# Finding the biaxial strain in the (0001) plane that gives VMoSeS3 (P3m1) the wanted volume per atom

Goal: find the biaxial strain in the (0001) plane at which VMoSeS3 (P3m1) has a volume per atom of 16.4 Å³, give or take 0.1 Å³. Method: PBE+D3(BJ) in GPAW. Calculations were possible at -3.6, -2.4, -1.2 and 0 %, and at no other settings.

Starting point -2.4 %, result 16.8 Å³. Stretching a crystal usually gives it more volume. Given that the value is too high, -3.6 % is the sensible next setting, and it gives 16.4 Å³. Good enough. The search ends here, after two runs in total.